A sequence of runs with PBEsol+D3(BJ) in VASP is carried out to identify the biaxial strain in the (0001) plane at which the band gap of GaSe (R3m) equals 0.27 eV within 0.04 eV. The calculations were carried out on structures that had already been relaxed with PBE+D3(BJ). The settings considered here are restricted to -1.6, -0.8, 0, +0.8 and +1.6 %.

A first calculation at −1.6 % gives 1.04 eV. The first calculation used the setting at one end of the range and gave a value above the target. The search was accordingly restricted to the remaining side, where −0.8 % yielded 0.85 eV. A linear estimate from the last two runs places the target near +1.64 %. The closest setting available is +1.6 %, and it yields 0.29 eV. The result is therefore sufficiently close to the target of 0.27 eV, and no further runs were needed.

In the table below, the runs are reproduced in the order in which they were made.

\begin{tabular}{lr}
\hline
strain (\%) & band gap (eV) \\
\hline
-1.6 & 1.04 \\
-0.8 & 0.85 \\
1.6 & 0.29 \\
\hline
\end{tabular}